At what pressure does the mean nearest-neighbour distance of CdS (zinc blende) reach 2.475 Å, to within 0.004 Å? We answer this with calculations using SCAN in GPAW. Only the settings 0, 2, 4 and 6 GPa are open to calculation, and no values in between can be tried.

The search opens with a run at 0 GPa, which gives 2.535 Å. So far the value is too high. Physics gives a clear hint here: pressure usually brings the atoms closer together. Following that hint, we move to 2 GPa and obtain 2.509 Å. Drawing a straight line through the last two results, we expect the target at roughly 4.6 GPa. We run at 4 GPa, the closest available setting, and obtain 2.487 Å. By a straight-line estimate from the two latest runs, we need about 5.1 GPa. The closest setting is 6 GPa, which gives 2.467 Å. Here the search cannot succeed. The target of 2.475 Å falls between the results for the adjacent settings 4 GPa and 6 GPa, and neither is within the tolerance. The nearer result belongs to 6 GPa and is 2.467 Å. A straight-line estimate puts the target at about 5.2 GPa.